# Finding the pressure that gives Zr2HfNb2N5 (R3m) a chosen volume per atom

For Zr2HfNb2N5 (R3m), the volume per atom should reach 10.843 Å³, within 0.030 Å³. The task is to find the pressure at which this happens. Each run is an r2SCAN calculation in the unnamed plane-wave code. The calculations can only be done at 0, 4, 8, 12 and 16 GPa.

The first run, at 0 GPa, gives 11.415 Å³.

So far the result is too high. Since pressure lowers the volume per atom, the next setting should be 4 GPa. The run with 4 GPa gives 11.262 Å³.

Following a straight line through the last two points, the target lies near 15.0 GPa. The next run is therefore at 16 GPa. It gives 10.857 Å³.

The target is met at 16 GPa. The value there is 10.857 Å³. The whole search used three runs.